# Target density of states near the Fermi level in crystals of space group R-3m that contain silicon

Using LDA in GPAW 26.7.0, the density of states near the Fermi level is calculated for candidates from 11 crystals of space group R-3m that contain silicon in turn until one lies within 0.01 states/eV per atom of 0.18 states/eV per atom. All structures had previously been relaxed with PBEsol. For each candidate, the mean atomic mass is available in advance:

\begin{tabular}{lr}
\hline
candidate & mean atomic mass (u) \\
\hline
Rh4SiAs & 85.77 \\
NiIrSi4 & 60.54 \\
CaSi2 & 32.08 \\
NiRuSi4 & 45.35 \\
CoIrSi4 & 60.58 \\
CoMoSi4 & 44.54 \\
Zn3PtSiS2 & 69.06 \\
V2CoRuSi2 & 53.01 \\
CoRuSi4 & 45.39 \\
PdRuSi4 & 53.30 \\
CoNiSi4 & 38.33 \\
\hline
\end{tabular}

For crystals of space group R-3m that contain silicon, earlier results link a higher mean atomic mass with a higher density of states near the Fermi level in most cases. Candidates are picked on that basis.

Starting with V2CoRuSi2, the result is 0.98 states/eV per atom. The result is too high, so the next candidate has a lower mean atomic mass: CoNiSi4, at 38.33 u. It gives 0.18 states/eV per atom. This crystal meets the target, which ends the search.